### Sr3CdSiGe4 (Cm): adjusting share of Sr replaced by Ba to reach a chosen density

Goal: find the share of Sr replaced by Ba at which the density of Sr3CdSiGe4 (Cm) reaches 5.5 g/cm³, within 0.1 g/cm³. We run PET-MAD-S 1.6 calculations in UPET 0.3.1. The setup allows runs at 0, 33.3, 66.7 and 100 % and at no other settings.

The run at 0 % gives 5.1 g/cm³.
At the extreme setting tried first, the value is too low, so only one direction is open. The next run takes 33.3 % and returns 5.3 g/cm³.
The linear estimate from the last two runs points to 67 %. We run at 66.7 %, the closest setting we have, and get 5.5 g/cm³.
The result falls within the tolerance, and the search ends.